# Finding the biaxial strain in the (0001) plane that gives Al4C3 (R-3m) a chosen elastic constant C11

The elastic constant C11 of Al4C3 (R-3m) should come to 331.3 GPa, within 2.0 GPa. The question is which biaxial strain in the (0001) plane achieves this. Runs with PBEsol in Quantum ESPRESSO are used to find out. Settings are fixed in advance. They are -1, -0.5, 0, +0.5 and +1 %, and runs are possible at these only.

The opening run uses +1 %. It yields 307.0 GPa. No setting lies past the one used first. That first value was too low. The search can therefore move in one direction only. It moves to 0 %, which gives 330.4 GPa. This lies within the tolerance. The search took two runs.